**Choosing the biaxial strain in the (001) plane for TiO2 (I4_1/amd) to reach a set band gap**

The question here is at which biaxial strain in the (001) plane the band gap of TiO2 (I4_1/amd) reaches 2.39 eV, within 0.02 eV. We answer it with PBE calculations in GPAW. The calculations are restricted to the following settings: -2.4, -1.2, 0, +1.2 and +2.4 %.

We begin at 0 %, which yields 2.13 eV. Because the value lies below the target and the direction is not yet known, we add a run at -1.2 %. It yields 2.25 eV. A straight line through the last two runs reaches the target at about -2.6 %. The nearest available setting is -2.4 %, which gives 2.38 eV. This is within the tolerance, and the search ends with three runs in total.